Among 14 crystals with the rock-salt structure, we look for one with a minimum direct gap of 3.710 eV, within 0.200 eV, calculating the minimum direct gap with HSE06 in VASP 6.6.1 for one candidate at a time. Before the calculations reported here, each structure was relaxed with PBEsol.

The table below gives the mean atomic mass of each candidate, which is known beforehand.

```
candidate  mean atomic mass (u)
NaI                        74.9
MgTe                       76.0
CaSe                       59.5
SrO                        51.8
AlN                        20.5
LiCl                       21.2
GaN                        41.9
CsCl                       84.2
MgSe                       51.6
SrTe                      107.6
CdS                        72.2
SrS                        59.8
BN                         12.4
NaH                        12.0
```

Among crystals with the rock-salt structure, a higher mean atomic mass has mostly gone together with a smaller minimum direct gap in earlier results. This trend guides which candidate we try next. We begin with NaH, whose minimum direct gap comes out at 5.837 eV. To bring the result down, we pick a crystal with a higher mean atomic mass, namely MgSe (51.6 u), and obtain 3.617 eV. This is close enough to 3.710 eV to satisfy the tolerance, and we take this crystal as the result.